Among 11 crystals of space group I-4m2 that contain boron, one with an elastic constant C44 of 25.8 GPa, within 6.0 GPa, is sought. Calculations use PET-OMat-S in UPET 0.3.1, one candidate per run.

The candidates and their formation energies, from earlier calculations:

```
candidate  formation energy (eV/atom)
FeCoB2                        -0.3679
Al2BAsP2                      -0.2543
B3PN2                         -0.5349
GaB2PN2                       -0.3177
In2BSb2As                      0.1818
AlB2AsP2                      -0.1829
AlB2Sb2P                       0.2797
Al2InB5N8                     -0.6307
GdCoAgB2                      -0.0285
MnCoB2                        -0.4368
CoPtB2                        -0.0712
```

In earlier results for crystals of space group I-4m2 that contain boron, the formation energy and the elastic constant C44 mostly move in opposite directions. A candidate with a higher formation energy is therefore expected to have a lower elastic constant C44.

First run: Al2BAsP2, giving 59.6 GPa. The result is above target. Next is CoPtB2, with a higher formation energy of -0.0712 eV/atom, giving 21.8 GPa. With this result inside the tolerance, this crystal is the answer. The search ends.